# Setting the minimum direct gap of GaS (R-3m) by adjusting the strain along [11-20] under uniaxial stress

For GaS (R-3m), I determine with r2SCAN calculations in GPAW 26.7.0 the strain along [11-20] under uniaxial stress at which the minimum direct gap comes to 2.29 eV within 0.02 eV. Before these calculations, I relaxed the crystal structures with a different method, HSE06+D3. The settings available to me were -1.2, 0, +1.2 and +2.4 %, and I have no results in between.

I start at 0 % and obtain 2.17 eV. This is too low, and a single run does not show which direction to take, so I run a second calculation at +1.2 %. It gives 2.03 eV. Drawing a straight line through the two most recent results, I place the target at about -1.0 %. The calculation at -1.2 %, the closest setting available, yields 2.28 eV. This is close enough to 2.29 eV to meet the tolerance, and I stopped there.